The aim is to find the thickness of a film with (110) faces at which the electron affinity of AlN (zinc blende) reaches 3.04 eV, within 0.02 eV. Calculations with PBE+D3 in CP2K 2026.2 are used to answer this. Before these calculations, the structures had been relaxed with PBE. Calculations are available only at the settings 6.2, 9.3, 12.4 and 15.6 Å.

A first calculation at 6.2 Å gives a value of 3.24 eV. First run: extreme setting, value too high. Only the settings on one side remain, so 12.4 Å comes next. Result: 2.94 eV. Since the results at 6.2 Å and 12.4 Å fall on opposite sides of the target, a run at 9.3 Å, which lies between them, comes next. It yields 3.04 eV. That result is within the tolerance, and the search is complete after three runs.